Aim: find the pressure at which Al3Ga3AsP5 (P1) has a volume per atom of 21.384 Å³ (tolerance 0.030 Å³). Method: GFN1-xTB, run in tblite 0.8.0. Only 0, 0.5, 1, 1.5 and 2 GPa can be run, and nothing else is available.

Starting at 0 GPa gives 21.986 Å³. 1 GPa next, because the value is too high and pressure lowers the volume per atom. Result: 21.649 Å³. The last two runs, joined by a straight line, meet the target at roughly 1.79 GPa. Using 2 GPa, the nearest available, gives 21.366 Å³. Inside the tolerance, so search finished. Total: three runs.